# Ta2VC3 (P-3m1): finding the strain along [0001] under uniaxial stress that gives the wanted volume per atom

Using MACE-MPA-0 in MACE 0.3.16, I searched for the strain along [0001] under uniaxial stress at which Ta2VC3 (P-3m1) has a volume per atom of 10.427 Å³, to within 0.005 Å³. The available runs cover -2.4, -1.6, -0.8 and 0 % and nothing in between.

The first run, at −0.8 %, gives 10.466 Å³.

At this point the value was too high, and it is known that stretching a crystal usually gives it more volume. Following that, I tried −2.4 %, which gave 10.394 Å³.

By a linear estimate from the last two runs, the target lies near −1.67 %. I run the closest available setting, −1.6 %, and get 10.430 Å³.

That is close enough, so no further runs were needed.